For Na2TeH2O (Pm), we search for the strain along [010] under uniaxial stress that gives a minimum direct gap of 2.358 eV within 0.008 eV. The runs use HSE06@PBE in GPAW. The crystal structures were relaxed with PBEsol beforehand. Calculations are available only at -3, -2, -1 and 0 %.

A first run at -1 % yields 2.464 eV.

The value lies above the target. A second run, at 0 %, gives 2.513 eV and shows the direction.

Drawing a straight line through the last two results points to about -3.2 %. At the nearest setting, -3 %, the result is 2.358 eV.

This is within the tolerance of the target, so the search stops.